Among 12 crystals that contain tin, we searched for one with a transverse speed of sound of 1.875 km/s, within 0.080 km/s, calculating one candidate at a time with MACE 0.3.16 at the MACE-MPA-0 level.

The volume per atom of each candidate is known from earlier calculations and is listed in the following table.

```
candidate          volume per atom (Å³)
Cd2GeSn2O8 (C2/m)                14.257
KSn2BiO6 (Fm-3m)                 13.480
Zr5SnN8 (R-3m)                   13.814
CdSnTeS (R3m)                    27.109
SnSiO4 (F-43m)                   22.928
SnSe (rock salt)                 27.622
Si2Sn (I-4m2)                    25.036
Sn2As2O7 (Fd-3m)                 12.640
MgZnSnO4 (Pmc2_1)                11.910
CuAg2Sn (Pmn2_1)                 17.783
SiGeSn2O8 (I-4)                  10.410
Sr2TiSnO6 (Fm-3m)                12.996
```

In earlier results for crystals that contain tin, crystals with a larger volume per atom mostly had a lower transverse speed of sound, which guides the selection here.

1. Calculated first, KSn2BiO6 has a transverse speed of sound of 3.394 km/s.
2. With the result above the target, we turned to SnSiO4, whose volume per atom of 22.928 Å³ is larger, and found 3.161 km/s.
3. The value lies above the target, and the next candidate, SnSe, has a larger volume per atom of 27.622 Å³. It yields 1.831 km/s.

As this value agrees with 1.875 km/s within the tolerance, this is the crystal sought, and the search ends here.